Which of 9 crystals that contain tellurium has an effective electron mass of 0.237 mₑ, within 0.010 mₑ? The effective electron mass is calculated for one candidate at a time, with LDA in GPAW with local orbitals. The crystal structures were relaxed beforehand with a different method, rev-vdW-DF2.

The minimum direct gap of every candidate is known from earlier calculations. Here they are.

| candidate | minimum direct gap (eV) |
|---|---|
| Ge2Sn2TeSeS2 (Pm) | 0.54 |
| Y2Ge2Te5 (P-3m1) | 0.91 |
| W3MoTe8 (P-6m2) | 0.86 |
| WMoTe4 (P-6m2) | 0.89 |
| Sn4TeSe3 (Pm) | 0.67 |
| GeBi3SbTe7 (P3m1) | 0.33 |
| GeBi4Te7 (P-3m1) | 0.40 |
| WMoTe2Se2 (Cm) | 0.93 |
| Sn4TeSe2S (Pm) | 0.70 |

We choose by minimum direct gap. For crystals that contain tellurium, a larger minimum direct gap has mostly gone with a larger effective electron mass. The first candidate is WMoTe4. Its effective electron mass comes out as 0.481 mₑ. This is too high, so we need a smaller minimum direct gap. Sn4TeSe3 has 0.67 eV. Its result is 0.203 mₑ. Draw a straight line through the last two results. It meets the target at a minimum direct gap of about 0.70 eV. So we try Sn4TeSe2S, whose minimum direct gap is 0.70 eV. It gives 0.238 mₑ. This crystal fits. The search stops here.